Searching crystals of space group Cm for a chosen transverse speed of sound

Here the question is which of 12 crystals of space group Cm reaches a transverse speed of sound of 3.35 km/s, within 0.10 km/s. The candidates are calculated with MACE-MPA-0 in MACE 0.3.16, one at a time.

For each candidate, the volume per atom is known from earlier calculations:

```
candidate      volume per atom (Å³)
Co2NiPt5Si8                    14.0
Zn4Cd2Te3S3                    26.7
Zr4Hf2C3N3                     12.4
Mg2GeSnO6                      12.2
Ga2In4Sb2AsP3                  27.9
AlGaIn4As6                     27.6
Na4Mg4Sb3P                     31.0
Al2InSb2As                     29.3
Ta3Nb2N5                       10.9
Li2GeSe3                       24.7
TiCrCN                          8.8
Ni5Cu                          11.1
```

Among crystals of space group Cm, earlier results show a general pattern: where the volume per atom is larger, the transverse speed of sound is mostly lower. This helps guide the search.

The first candidate is TiCrCN, with a transverse speed of sound of 4.68 km/s. Too high. Li2GeSe3, with a larger volume per atom of 24.7 Å³, comes next. It yields 1.54 km/s. A straight line through the last two results puts the target at a volume per atom of about 15.5 Å³. Of the remaining candidates, Co2NiPt5Si8 comes nearest, with 14.0 Å³, and gives 2.79 km/s. A linear estimate from the two most recent results suggests a volume per atom of roughly 9.2 Å³. The closest candidate left is Ta3Nb2N5, at 10.9 Å³, which yields 3.77 km/s. Joining the last two results with a straight line points to a volume per atom near 12.2 Å³. The closest remaining candidate is Mg2GeSnO6, at 12.2 Å³, which yields 3.33 km/s. With this result the search ends: this crystal is the one that was looked for.